# Workflow record: uniaxial stress of SiC (zinc blende) controlled by strain along [001] under uniaxial stress

For SiC (zinc blende), the strain along [001] under uniaxial stress was sought at which the uniaxial stress equalled -7.586 GPa to within 0.800 GPa. The runs used PBEsol in VASP 6.6.1. Runs were possible only at the following settings: -2.4, -1.2, +1.2 and +2.4 %.

The first run, at +1.2 %, gave 3.892 GPa. Because more stretching needs more tensile stress, a result that was too high indicated which side to search next. The workflow ran -1.2 % and obtained -3.732 GPa.

Following a straight line through the last two points, the target was expected at about -2.4 %. The next run, at -2.4 %, gave -7.286 GPa. This was within the tolerance of the target, and the search ended after three runs.